This report covers a search for the strain along [001] under uniaxial stress that gives Li2O (antifluorite) a minimum direct gap of 5.473 eV within 0.020 eV, based on BLYP calculations in VASP. The available settings are limited to 0, +1.5, +3 and +4.5 %, and no runs are possible in between.

The initial calculation is made at +1.5 % and returns 5.359 eV.

The result lies below the target. A second run at 0 % is made to find the direction and yields 5.469 eV.

This agrees with the target within tolerance, which ends the search.